Among 11 crystals with the rock-salt structure, we looked for a minimum direct gap of 5.524 eV, within 0.300 eV. The minimum direct gap was computed with B3PW91 in PySCF 2.15.1 for one candidate at a time. Structural relaxation had been done with PBEsol before these calculations. The mean atomic mass of each candidate is known and given in the table.

```
candidate,mean atomic mass (u)
PbSe,143.1
BaSe,108.2
YN,51.5
PbTe,167.4
SrSe,83.3
KCl,37.3
CsF,76.0
KBr,59.5
BaTe,132.5
KI,83.0
KF,29.0
```

For crystals with the rock-salt structure, earlier results show that the minimum direct gap is mostly smaller where the mean atomic mass is higher. The search made use of this. The first calculation, for PbSe, gives 1.114 eV. To raise the result, we chose CsF, whose mean atomic mass is lower (76.0 u). This gives 8.179 eV. A straight line through the last two results puts the target at a mean atomic mass of about 101.2 u. Of the remaining candidates, BaSe comes nearest (108.2 u). It gives 3.502 eV. A linear estimate places the target near a mean atomic mass of 94.3 u. The closest remaining candidate is SrSe, with 83.3 u, which gives 4.326 eV. The value is too low. The next candidate, KI, has a lower mean atomic mass of 83.0 u and gives 5.388 eV. This crystal meets the target of 5.524 eV, and the search ends.